# Screening crystals with the wurtzite structure for a given maximum zone-centre phonon frequency without LO shift

This section searches 13 crystals with the wurtzite structure for a maximum zone-centre phonon frequency without LO shift of 183 cm⁻¹, with a tolerance of 30 cm⁻¹. The maximum zone-centre phonon frequency without LO shift of each candidate is computed in turn with GPAW 26.7.0 at the PBEsol level. From earlier calculations, the volume per atom of each candidate is known. The values are given in the following table.

```
candidate  volume per atom (Å³)
GaP                      20.615
AgH                      10.885
CuSe                     19.764
HgTe                     34.505
MgO                      11.893
SiC                      10.395
SnC                      15.844
AuH                      11.608
AgCl                     25.438
HgS                      25.628
CuH                       7.793
LiCl                     20.492
InSb                     34.251
```

For crystals with the wurtzite structure, earlier results indicate that the maximum zone-centre phonon frequency without LO shift is mostly lower when the volume per atom is larger. This rule guided the next choice. The first calculation is for MgO and gives 523 cm⁻¹. The result is too high, so a crystal with a larger volume per atom is chosen next: GaP, with 20.615 Å³. It gives 370 cm⁻¹. A straight line through the last two results puts the target at a volume per atom of about 31.275 Å³. Of the candidates left, InSb comes nearest, with 34.251 Å³, and it gives 176 cm⁻¹. The result matches the target of 183 cm⁻¹, so this is the crystal sought. The search took three runs.